The aim here is to find at which biaxial strain in the (0001) plane the volume per atom of MgZn4Cd3O8 (P3m1) comes to 14.177 Å³, within 0.010 Å³. I answer this with CHGNet 0.3.0 calculations in the chgnet package. Calculations can be carried out only at the following settings: 0, +0.75, +1.5 and +2.25 %.

I started the search at +2.25 %, which gave 14.351 Å³.

Given that stretching a crystal usually gives it more volume, and that the value so far was too high, the appropriate next setting was +0.75 %. At this setting I found 14.183 Å³. With this value inside the tolerance, I stopped the search after two runs in total.